Looking for a target effective electron mass among crystals of space group R3m that contain chlorine

Using PBEsol in SIESTA 5.4.2, we calculate the effective electron mass of 12 crystals of space group R3m that contain chlorine one by one until one comes within 0.040 mₑ of 0.609 mₑ. We start from the band gap of the candidates, which earlier calculations have already provided.

```
candidate	band gap (eV)
Cs2TiBr3Cl3	1.62
Cu3TeS3Cl	0.69
Li3Ag2BrCl4	1.96
Ca2ClF3	5.98
LaTlAsCl	1.68
Ba2ClF3	6.00
KLaAsCl	1.80
Pb2ClF3	3.79
RbLaAsCl	1.76
Sr2ClF3	5.95
CsLaAsCl	1.59
SrCaNCl	2.12
```

Earlier results for crystals of space group R3m that contain chlorine show that those with a larger band gap mostly have a smaller effective electron mass. We use that to pick the next candidate. First up is RbLaAsCl, with an effective electron mass of 1.020 mₑ. To bring the value down, we choose a crystal with a larger band gap, namely SrCaNCl (2.12 eV). The result is 0.611 mₑ. This is close enough to the target of 0.609 mₑ, so the search ends with this crystal after two runs.